## Crystals with the rock-salt structure: identification of a crystal with a target Young's modulus

Target: a Young's modulus of 123 GPa, within 7 GPa. Candidates: 15 crystals with the rock-salt structure. Method: PBE+D3 in CP2K 2026.2, one candidate per run. Values of volume per atom for each candidate, from earlier calculations, are listed below.

```
candidate  volume per atom (Å³)
LaAs                      29.13
GaN                        9.66
CaO                       13.82
CdS                       20.36
LiCl                      16.52
AgCl                      21.31
KCl                       32.57
LuS                       18.98
NaCl                      22.92
AgBr                      24.06
CdSe                      23.02
SrO                       17.25
AgI                       28.58
CdO                       13.58
RbCl                      38.39
```

Among crystals with the rock-salt structure, a larger volume per atom has mostly been found together with a lower Young's modulus in earlier results. This trend is used to select candidates.

KCl is calculated first and gives 23 GPa.

The result falls short of the target. The next candidate has a smaller volume per atom: AgBr (24.06 Å³), which gives 26 GPa.

Too low. Moving to a smaller volume per atom, the next run is SrO (volume per atom 17.25 Å³), with a result of 145 GPa.

A straight line through the last two results puts the target at a volume per atom of about 18.51 Å³. Of the remaining candidates, LuS comes nearest (18.98 Å³), and it gives 124 GPa.

This crystal is the one sought, and the search ends.